At what thickness of a film with (100) faces is the band gap of Cd3SeS2 (Imm2) equal to 1.878 eV, within 0.030 eV? We settle this with r2SCAN+D3(BJ) calculations in the unnamed code. Before these calculations, the crystal structures were relaxed with a different method, r2SCAN. In this set of calculations, runs are possible at 4.2, 6.3, 8.4 and 10.4 Å and nowhere in between.

The first run, at 6.3 Å, gives 2.059 eV. The value is too high, and one run alone does not show the direction, so we add a run at 10.4 Å. Result: 1.872 eV. That is within the tolerance, so the search ends here after two runs.